Setting the density of CsCaBr3 (cubic perovskite) through the share of Br replaced by Cl

The aim here is to find the share of Br replaced by Cl at which CsCaBr3 (cubic perovskite) has a density of 2.83 g/cm³, within 0.04 g/cm³, using PBE calculations in VASP 6.6.1. Only the settings 0, 16.7, 66.7, 83.3 and 100 % are available for runs in this workflow.

The search begins with a run at 16.7 %. The result is 3.46 g/cm³.

This is too high, and one run does not show which way to go, so a second run is made at 66.7 %. It gives 3.11 g/cm³.

Since the value has moved towards the target but not reached it, 83.3 % is tried next, with a result of 2.98 g/cm³.

This moves towards the target without reaching it. Continuing in the same direction, 100 % gives 2.84 g/cm³.

This lies within the tolerance, so the search ends.

For reference, the runs are tabulated below in the sequence in which they were made.

```
share replaced (%),density (g/cm³)
16.7,3.46
66.7,3.11
83.3,2.98
100,2.84
```